Search over pressure for a specified volume per atom of Sr2HfTiO6 (P4/mmm)

Using PBE in Quantum ESPRESSO, runs on Sr2HfTiO6 (P4/mmm) are made at several values of pressure until the volume per atom comes to 13.22 Å³, within 0.02 Å³. It should be recorded that runs were possible at 0, 1.5, 3, 4.5 and 6 GPa and at no other settings.

At 6 GPa, the result was 12.78 Å³.
Given that pressure lowers the volume per atom, a value that is too low indicates on which side the next setting should lie. Accordingly, 4.5 GPa was chosen and gave 12.89 Å³.
According to a linear estimate based on the last two runs, the target lies at about 0.0 GPa. The nearest possible setting is 0 GPa, and it gave 13.23 Å³.
This result falls within the accepted tolerance around the target of 13.22 Å³. No further setting was tested.

All runs mentioned so far are summarised below, in the order they were made.

```
pressure (GPa)  volume per atom (Å³)
6                              12.78
4.5                            12.89
0                              13.23
```